Searching crystals that contain calcium for a target density

The question is which of 8 crystals that contain calcium has a density of 2.18 g/cm³, within 0.10 g/cm³. The density is calculated with PBEsol in VASP, one candidate at a time. Each candidate comes with a known mean atomic mass, listed here.

```
candidate         structure  mean atomic mass (u)
Ca2GeSb2              P-3m1                 79.26
Ba3Ca            Cu3Au type                113.02
Ca3Pb            Cu3Au type                 81.86
CaMgF4                F-43m                 23.40
CaScBr5                  P1                 69.22
CaMg                   R-3m                 32.19
CaAgI3     cubic perovskite                105.73
CaPd2Ge2             I4/mmm                 79.64
```

Within crystals that contain calcium, those with a higher mean atomic mass have mostly shown a higher density in earlier results, and the selection follows this rule.

For Ca2GeSb2, the first candidate, the result is 4.39 g/cm³. The value is too high, which points to a lower mean atomic mass. The next candidate, CaMg at 32.19 u, gives 1.68 g/cm³. Since the result falls short of the target, the next choice is CaScBr5, whose mean atomic mass of 69.22 u is higher. It yields 3.50 g/cm³. The results so far, read with the rule that directed the search, narrow the mean atomic mass of the wanted crystal to the range from 32.19 u to 69.22 u. No candidate not yet computed falls within it, so the search ends here after three runs. The best approach to the target of 2.18 g/cm³ was 1.68 g/cm³, obtained for CaMg.